Our question: which of 8 films with (10-10) faces has a surface energy of 1.130 J/m², within 0.030 J/m²? We calculate the surface energy for one candidate at a time, with PBE+D3(BJ) in CP2K. Each candidate's mean nearest-neighbour distance is known from earlier calculations. The table lists them.

| candidate | crystal structure | film | mean nearest-neighbour distance (Å) |
|---|---|---|---|
| CuSn(10-10) | NiAs type | 3.6 Å | 2.58 |
| SnO2(10-10) | P3_121 | 7.6 Å | 2.00 |
| LiCl(10-10) | wurtzite | 13.6 Å | 2.31 |
| CdS(10-10) | wurtzite | 7.1 Å | 2.49 |
| CdSe(10-10) | wurtzite | 11.2 Å | 2.62 |
| ZnO(10-10) | wurtzite | 11.2 Å | 1.94 |
| Al2GaB3P3N3(10-10) | P31m | 14.3 Å | 1.74 |
| AlGa2In3As3P3(10-10) | P31m | 6.2 Å | 2.45 |

For films with (10-10) faces, past results show a trend. When the mean nearest-neighbour distance is larger, the surface energy is mostly lower. We let this guide the search.

The first candidate is AlGa2In3As3P3(10-10). Its surface energy comes out at 0.663 J/m².

To bring the value up, the next candidate has a smaller mean nearest-neighbour distance: ZnO(10-10) (1.94 Å). The result is 1.145 J/m².

This crystal meets the target, 1.130 J/m², and we stop after two runs.